At which pressure does the volume per atom of Ge2SeS (R-3m) come to 19.629 Å³, within 0.070 Å³? To answer this, PET-OMAD-S calculations are run in UPET 0.3.1 at several settings. The set of settings for which runs can be carried out is fixed to 0, 2, 4 and 6 GPa.

At 0 GPa, the first calculation gives 20.233 Å³. The next setting follows from the fact that pressure lowers the volume per atom. Since the value so far is too high, the run is made at 4 GPa, and the result is 19.187 Å³. A straight line through the last two runs reaches the target at about 2.3 GPa. The nearest available setting is 2 GPa, which gives 19.671 Å³. The search is complete after three runs, because this value is within the tolerance.

The runs discussed so far appear below, listed in the order in which they were made.

| pressure (GPa) | volume per atom (Å³) |
|---|---|
| 0 | 20.233 |
| 4 | 19.187 |
| 2 | 19.671 |